The objective was a maximum zone-centre phonon frequency without LO shift of 605.4 cm⁻¹, within 20.0 cm⁻¹, from one of 12 crystals of four elements. Candidates were calculated one after another in SevenNet with SevenNet-l3i5.

The table below records the volume per atom of each candidate, as obtained in earlier calculations.

```
candidate	volume per atom (Å³)
MgTa2SnO8 (Amm2)	14.181
AlGaAg2O4 (P-3m1)	11.956
Ba2Fe4Se3S3 (Amm2)	21.515
LiDy4Cd2Re (R-3m)	24.587
Al3InSb3As (R3m)	30.077
RbLaTi2O6 (P4/mmm)	12.463
ScAl2GaO6 (Imm2)	9.610
LiAlSn2O6 (R3)	10.932
La2YAu3O6 (C2/m)	18.853
Al8Ni5Cu2Ir (Cmmm)	12.573
NaBiCl2F2 (P4mm)	17.972
HfTaNiSi2 (I-4m2)	15.836
```

Earlier results for crystals of four elements showed that those with a larger volume per atom mostly had a lower maximum zone-centre phonon frequency without LO shift. This trend was used to choose the next candidate.

LiDy4Cd2Re was calculated first. Its maximum zone-centre phonon frequency without LO shift came out at 253.6 cm⁻¹. To bring the value up, a smaller volume per atom was needed. MgTa2SnO8, at 14.181 Å³, was calculated and returned 855.9 cm⁻¹. A linear estimate from the last two results placed the target near a volume per atom of 18.509 Å³. The closest remaining candidate, La2YAu3O6 at 18.853 Å³, returned 607.1 cm⁻¹. This crystal matched the requirement, and the search ended after three runs.